**Selecting one of the crystals that contain selenium by its mean nearest-neighbour distance**

The aim was to find, among 12 crystals that contain selenium, a crystal whose mean nearest-neighbour distance is 2.35 Å to within 0.02 Å. Each candidate was calculated separately using PET-OMat-S in UPET 0.3.1.

The mean atomic mass is already known for all candidates:

```
candidate       structure  mean atomic mass (u)
Zn2Hg2Te2SeS         P3m1                   112
FeRuTe2Se2           P2/m                    95
MgCd3SeS3            P3m1                    67
AlCdSbSe              R3m                    85
TlSe          zinc blende                   142
MgCuSeS              Pmm2                    50
Li2Ga2TeSe3          Fmm2                    65
La4Se3S             Pm-3m                   103
CaZnGeSe3             P-6                    69
Hg4TeSeS2            P3m1                   134
Mg3ZnSe3S             R3m                    51
BeCu2SnSe4          I-42m                    71
```

For crystals that contain selenium, previous results indicate that the mean atomic mass and the mean nearest-neighbour distance tend to rise together: where the mean atomic mass is higher, the mean nearest-neighbour distance is mostly larger as well. This informs the order of candidates.

1. The first candidate is CaZnGeSe3, with a calculated mean nearest-neighbour distance of 2.69 Å.
2. That is too high, so the next candidate should have a lower mean atomic mass: MgCuSeS, at 50 u. It gave 2.36 Å.

This crystal is therefore the one that was sought.